Searching crystals of space group Cm for a wanted density

Suppose we want a crystal with a density of 10.97 g/cm³, give or take 0.20 g/cm³, among 8 crystals of space group Cm. We calculate the density of the candidates one by one with PET-OMAD-S, using UPET. The table below gives the known mean atomic mass of each candidate.

```
candidate    mean atomic mass (u)
AlGa6As5P2                   63.0
GaInSbP                      84.3
Zn3CdS4                      54.6
Ta5WN3                      125.6
AlGa3Sb4                     90.4
CdPb4Te2Se3                 143.3
Ga2In3As5                    85.9
Hg7Te5SeS                   153.8
```

Among crystals of space group Cm, earlier results show that the density is mostly higher when the mean atomic mass is higher. This guided which candidate we tried.

Our first choice is AlGa6As5P2, with a calculated density of 4.76 g/cm³. That is too low. The next candidate should have a higher mean atomic mass, so we choose Ta5WN3, with 125.6 u, and obtain 16.17 g/cm³. If the result changes linearly with the mean atomic mass through the last two points, the target lies at about 97.1 u. We therefore take AlGa3Sb4, whose mean atomic mass of 90.4 u is the closest left, and get 5.24 g/cm³. After three runs, the search ends without a match. The results so far and the rule that guided the search indicate that the crystal we want should have a mean atomic mass between 90.4 u and 125.6 u. None of the candidates left untried falls in that range, however. The closest result came from Ta5WN3, at 16.17 g/cm³.